This report covers a search among 15 crystals that contain phosphorus for a Debye temperature of 992.2 K within 30.0 K. Each candidate is calculated separately with GFN1-xTB in tblite. Table of volumes per atom for all candidates, taken from earlier calculations:

| candidate | structure | volume per atom (Å³) |
|---|---|---|
| Al2GaInP4 | Pm | 22.7 |
| In4AsP3 | Cm | 26.9 |
| Al6Ga2As7P | Cm | 22.1 |
| Al2AsP | Pmmm | 16.8 |
| In7As2P5 | C2 | 27.0 |
| Al5Ga2As6P | Cm | 22.2 |
| Ga3AsP2 | P3m1 | 23.0 |
| In4BiAsP2 | R3m | 30.2 |
| BP | wurtzite | 12.0 |
| AlGa5As4P2 | Pmm2 | 23.1 |
| B6AsP5 | Cm | 12.1 |
| Al2InP3 | P3m1 | 23.1 |
| GaIn2P3 | P3m1 | 24.9 |
| Al8AsP7 | P3m1 | 21.5 |
| Al2GaIn2P5 | R3m | 23.5 |

In earlier results for crystals that contain phosphorus, volumes per atom and Debye temperatures mostly moved in opposite directions: a larger volume per atom, a lower Debye temperature. This trend guides the selection here.

Al6Ga2As7P is calculated first and gives 321.8 K. Too low. Moving to a smaller volume per atom, BP (12.0 Å³) is calculated and yields 985.2 K. The value agrees with 992.2 K within tolerance, which identifies this crystal as the one being searched for.